Our aim is a crystal with a maximum zone-centre phonon frequency without LO shift of 335 cm⁻¹, within 9 cm⁻¹, among 10 crystals of space group P-62m. We calculate candidates one after the other with r2SCAN in the unnamed plane-wave code.

The table shows the mean nearest-neighbour distance of every candidate, taken from earlier calculations.

| candidate | mean nearest-neighbour distance (Å) |
|---|---|
| Mg3ZnIn2 | 2.98 |
| ThCs2F6 | 2.49 |
| Ba2H3Se6N | 1.91 |
| CoAs6Te2 | 2.64 |
| ThRb2F6 | 2.44 |
| ThNa2F6 | 2.27 |
| Mo6As5P | 2.51 |
| Fe6Ge2C | 2.25 |
| ThK2F6 | 2.41 |
| Nb6As5P | 2.59 |

Earlier results for crystals of space group P-62m show that those with a larger mean nearest-neighbour distance mostly have a lower maximum zone-centre phonon frequency without LO shift, and this guides the choice.

The search begins with ThRb2F6. Its maximum zone-centre phonon frequency without LO shift is 442 cm⁻¹. Too high. We therefore turn to ThCs2F6, whose mean nearest-neighbour distance is larger at 2.49 Å, and obtain 441 cm⁻¹. To bring the value down, we take Mo6As5P, a crystal with a larger mean nearest-neighbour distance of 2.51 Å. The result is 362 cm⁻¹. The last value lies above the target, so the next candidate needs a larger mean nearest-neighbour distance. We choose Nb6As5P (2.59 Å), which gives 338 cm⁻¹. This crystal is the one the search looks for, so it ends here.